Calculations with PBEsol in the unnamed code were run to find the shear strain between [010] and [001] that brought the mean nearest-neighbour distance of CrAsP (C2/m) to 2.337 Å within 0.001 Å. Only the settings 0, +1.5, +3 and +4.5 % were available for runs.

A first calculation at 0 % returned 2.347 Å. Since the first run was already at the limit of the range and gave too high a value, the remaining settings all lay in one direction. +3 % was selected next. Result: 2.341 Å. A straight-line estimate through the last two results gave roughly +5.0 %. Rounded to the nearest available setting, +4.5 %, this yielded 2.337 Å. This was within the tolerance, and the search ended after three runs.